To find which of 10 crystals that contain tin has a linear thermal expansion coefficient at 300 K of 7.79 ×10⁻⁶/K within 0.50 ×10⁻⁶/K, calculations with PBEsol in VASP 6.6.1 were carried out candidate by candidate. The shear modulus of each candidate, as known from earlier calculations, is listed in the following table.

```
candidate	shear modulus (GPa)
Cd3SnS4 (P4/mmm)	34
SrSn (Cmcm)	23
AuSn (NiAs type)	23
Pd3Sn (Cu3Au type)	68
HfNi2Sn (Heusler)	55
Nb6IrSn (Pm-3)	85
ZrHfNi2Sn2 (P-4m2)	82
CdSnSe2 (R-3m)	24
Li2CuSn (F-43m)	37
LuNi2Sn (Heusler)	48
```

Among crystals that contain tin, a higher shear modulus has been found in earlier results to go mostly with a smaller linear thermal expansion coefficient at 300 K, and the choice of candidates was guided accordingly.

The first candidate is AuSn, whose linear thermal expansion coefficient at 300 K was calculated as 14.04 ×10⁻⁶/K.

As the value exceeded the target, LuNi2Sn, whose shear modulus is higher at 48 GPa, was calculated next and gave 14.72 ×10⁻⁶/K.

Against the rule of thumb, LuNi2Sn led away from the target. The shear modulus is thus not the sole factor, and further candidates were considered. A crystal with a higher shear modulus was needed after this high value, and ZrHfNi2Sn2, at 82 GPa, was calculated, giving 7.98 ×10⁻⁶/K.

The result matches the target of 7.79 ×10⁻⁶/K, and the search among the crystals was ended.